### Tuning AlGa5As4P2 (Pmm2) to a wanted minimum direct gap by varying the shear strain between [010] and [001]

At what shear strain between [010] and [001] does AlGa5As4P2 (Pmm2) reach a minimum direct gap of 0.826 eV, to within 0.008 eV? Calculations with LDA+SOC in GPAW 26.7.0 can settle this. Before these calculations, the structures had been relaxed with a different method, r2SCAN. The choice is limited to 0, +1.8, +3.6 and +5.4 %, so any answer has to be one of those.

The first run, at 0 %, gives 0.847 eV. Too high on the first try, and that try was already at one end of the range. So the remaining candidates all lie on one side, and the next run uses +3.6 %, giving 0.740 eV.

The results at 0 % and +3.6 % fall on either side of the target. A run at +1.8 %, between the two, gives 0.807 eV. This is a case where the available settings are simply too coarse. The results for the neighbours 0 % and +1.8 % bracket 0.826 eV, but neither is within tolerance. The nearest is +1.8 %, at 0.807 eV. A straight-line interpolation between the two suggests about +0.9 %.